The task in this entry is to find the pressure at which the density of states near the Fermi level of PrO2 (fluorite) comes to 2.63 states/eV per atom, with a tolerance of 0.01 states/eV per atom. I use LDA in FLEUR. The structures used here had been relaxed beforehand with PBEsol, not with the method of the calculations themselves. Calculations can be done at 0, 4, 8 and 12 GPa and at no other settings.

The first run, at 0 GPa, gives 2.76 states/eV per atom. The first run used a setting at one end of the available range, and its result was too high. Only the settings on one side of it are left, so I run 8 GPa next. It gives 2.63 states/eV per atom. This run settles the question. The setting 8 GPa gives 2.63 states/eV per atom.